Question: which of 15 crystals of space group R3m has a minimum direct gap of 4.371 eV, within 0.100 eV? The minimum direct gap is calculated with PBEsol in SIESTA, one candidate at a time. The geometries used here were relaxed with r2SCAN beforehand. The mean atomic mass of each candidate is already known:

```
candidate,mean atomic mass (u)
Al7As6P,47.81
Ti2Si3C5,24.00
ScInO3,41.55
B7Sb2As2P3,40.14
Na2Hf3Cl8,66.54
Zn4HgTe5,110.01
YSc3InN5,40.86
YSc2Ga2N5,38.83
HfSi4C5,35.09
Ga7As6P,69.18
Al3Ga4Sb7,86.58
AlN,20.49
Ga6InN7,45.09
Al7Sb6As,71.03
LuScO3,53.58
```

The choice is guided by earlier results for crystals of space group R3m: a higher mean atomic mass has mostly come with a smaller minimum direct gap.

Starting with Ti2Si3C5, the calculated minimum direct gap is 1.040 eV.

The result is too low. Next comes AlN, whose mean atomic mass is lower (20.49 u). It gives 4.339 eV.

That matches the target of 4.371 eV, so this is the crystal sought, found after two runs.